Which biaxial strain in the (001) plane gives AlIn3Sb3N (Pmm2) the wanted volume per atom

PBE+D3(BJ) calculations in CP2K are used to find the biaxial strain in the (001) plane that gives AlIn3Sb3N (Pmm2) a volume per atom of 28.084 Å³. A result within 0.020 Å³ counts as a match. Runs are available only at -1, -0.5, 0, +0.5 and +1 %.

At 0 %, the first result is 27.998 Å³. The value so far is too low. It is known that stretching a crystal usually gives it more volume. The next setting is therefore +1 %. It gives 28.186 Å³.

By a straight line through the last two results, the target lies at about +0.46 %. +0.5 % is the nearest setting that can be used. It gives 28.092 Å³. That is within the allowed distance from 28.084 Å³. The search is complete.

Runs, in the order performed:

```
strain (%)  volume per atom (Å³)
0                         27.998
1                         28.186
0.5                       28.092
```